At which biaxial strain in the (0001) plane does Ge2C3 (R3m) reach a density of 5.60 g/cm³, within 0.01 g/cm³? We answer that by running rev-vdW-DF2 calculations in VASP. The runs are limited to -2.25, -1.5, -0.75 and 0 %, with nothing in between.

We start at −0.75 % and get 5.43 g/cm³. So far the result is too low. The physics helps here: stretching a crystal usually lowers its density. Following that, we pick −1.5 %, which comes out at 5.52 g/cm³. From a straight line through the last two runs, the target should be around −2.17 %. We run at −2.25 %, the nearest available setting, and get 5.61 g/cm³. So we're within the tolerance, and that ends the search.

All the runs we just went through are collected below, in the order they were made.

```json
[
  {"strain (%)": -0.75, "density (g/cm³)": 5.43},
  {"strain (%)": -1.5, "density (g/cm³)": 5.52},
  {"strain (%)": -2.25, "density (g/cm³)": 5.61}
]
```